At which pressure does the Young's modulus of C (diamond) reach 1185.60 GPa, give or take 3.00 GPa? Calculations with PBEsol in Quantum ESPRESSO can answer that. The possible settings are 0, 4, 8 and 12 GPa. Runs at other values are not an option.

The search opens at 0 GPa, with a result of 1140.45 GPa.

The opening run sat at one end of the range of settings, and its value was too low. With only one direction left to explore, we move to 8 GPa, which produces 1185.54 GPa.

This is close enough to the target of 1185.60 GPa, and the search stops.